At what strain along [0001] under uniaxial stress does the mean nearest-neighbour distance of GaCuO2 (R-3m) come to 1.922 Å, within 0.002 Å? To answer this, we carried out PET-OMat-S+D3(BJ) calculations with UPET. The setting can take only the values 0, +1.2, +2.4 and +3.6 %, and no other values were available for the calculations.

We started at 0 %, which gives 1.894 Å. At this point the value is too low. It is known that stretching a crystal usually moves its atoms apart. Following this, we chose +1.2 %, which gives 1.908 Å. A straight line through the last two runs reaches the target at about +2.4 %. The nearest available setting is +2.4 %, which gives 1.923 Å. That result lies within the tolerance, so the search stops after three runs.

All of the runs described in this section are summarized below, in the sequence in which they were performed.

| strain (%) | mean nearest-neighbour distance (Å) |
|---|---|
| 0 | 1.894 |
| 1.2 | 1.908 |
| 2.4 | 1.923 |